## Mg3Al2O6 (R3m): adjusting pressure to reach a given lattice parameter a

The aim is to find the pressure at which Mg3Al2O6 (R3m) has a lattice parameter a of 3.082 Å to within 0.003 Å, using PBEsol in VASP 6.6.1. Only 0, 4, 8 and 12 GPa can be used as settings for the runs.

The run at 0 GPa comes out at 3.148 Å. The value so far is too high. Since pressure usually shortens the lattice parameters, the next run uses 4 GPa, which gives 3.123 Å.

From the last two runs, a linear estimate gives roughly 10.6 GPa. The run at 12 GPa, the closest available, yields 3.082 Å. That is within the tolerance of the target, so the search stops here.